### Finding the biaxial strain in the (10-10) plane that gives InAlN2 (P3m1) the wanted volume per atom

I am looking for the biaxial strain in the (10-10) plane at which the volume per atom of InAlN2 (P3m1) comes to 12.717 Å³ (within 0.030 Å³), using PBEsol in VASP. I have set up calculations at -3.6, -2.4, -1.2 and 0 % only. Settings between these values are not possible.

At −3.6 % I get 12.358 Å³. The value so far was too low. Since stretching a crystal usually gives it more volume, I moved to −2.4 %, on the side this points to, and obtained 12.535 Å³. From a straight line through the two most recent points, the target should be near −1.2 %. Running at −1.2 %, the closest available setting, gives 12.716 Å³. This meets the target within the tolerance, so I concluded the search after three runs.